We have 11 crystals of two elements and want the one whose elastic constant C11 is 40 GPa, give or take 6 GPa. Each candidate is calculated separately with rVV10 in the unnamed plane-wave code.

For each candidate, the mean nearest-neighbour distance is known from earlier work. The table lists them.

```
candidate  structure  mean nearest-neighbour distance (Å)
PtSe2      CdI2 type                                 2.57
PbI2            P3m1                                 3.28
SnI2            R-3m                                 3.23
ZrN        rock salt                                 2.31
Ta5Te2        I4/mmm                                 2.91
MoSe2            R3m                                 2.57
WTe2             R3m                                 2.77
SnO           P4/nmm                                 2.27
SnS2        P4_2/nmc                                 2.46
GeI2            R-3m                                 3.06
CuI2        P4_2/nmc                                 2.58
```

Looking at earlier results for crystals of two elements, the ones with a larger mean nearest-neighbour distance mostly show a lower elastic constant C11, so the mean nearest-neighbour distance serves as a guide in the choice.

First up is ZrN, with an elastic constant C11 of 430 GPa. To bring the value down, the next candidate needs a larger mean nearest-neighbour distance. That is SnI2, with 3.23 Å, which gives 28 GPa. That is too low, so the next candidate should have a smaller mean nearest-neighbour distance: GeI2, with 3.06 Å. It gives 38 GPa. So this crystal is the one, found after three runs.